For VBiS4 (P2/m), the biaxial strain in the (100) plane is sought at which the mean nearest-neighbour distance comes to 2.4298 Å within 0.0009 Å. The runs use PBE+D3(BJ) in VASP 6.6.1. Calculations are available only at the following settings: 0, +1, +2 and +3 %.

A first run is made at 0 %. It gives 2.4182 Å.
Because stretching a crystal usually moves its atoms apart and the value so far is too low, +1 % is the setting to try next. It gives 2.4240 Å.
By a linear estimate, the target lies at about +2.0 %. The next run uses the nearest available setting, +2 %, and gives 2.4296 Å.
The target of 2.4298 Å is thus met within the tolerance, and the search stops here.